At which share of Se replaced by S does the lattice parameter a of BiSbTeSe2 (P2/m) come to 7.2070 Å, within 0.0080 Å? LDA calculations in CP2K were used to find out. No runs could be made outside the settings 0, 25, 50, 75 and 100 %.

Run one was done at 75 % and gave 7.0946 Å. The first value was below the target. A probe at 25 % was made next and yielded 7.1725 Å. A linear estimate from the last two results put the target at about 3 %. The run was made at 0 %, the closest setting, and gave 7.2123 Å. At 0 %, the value of 7.2123 Å was within tolerance, and the search ended after three runs.

All runs from the steps above were collected in the table below, earliest first.

| share replaced (%) | a (Å) |
|---|---|
| 75 | 7.0946 |
| 25 | 7.1725 |
| 0 | 7.2123 |